So, for Mg3ZnO4 (P4/mmm), we're looking for the biaxial strain in the (001) plane where the elastic constant C33 comes out at 265 GPa, within 2 GPa. Each run is a PBEsol calculation in Quantum ESPRESSO. Here the choice is fixed in advance: a run is possible at -2.4, -1.6, -0.8 and 0 % and at no other setting.

At 0 %, the first calculation comes out at 285 GPa. Look at where we started: an end of the range, and the value was already too high. Only one direction is left, so we go to -1.6 %, which gives 264 GPa. So we are within the tolerance of the target and can stop here. An interpolation between the runs gives about -1.524 % as the setting for exactly 265 GPa.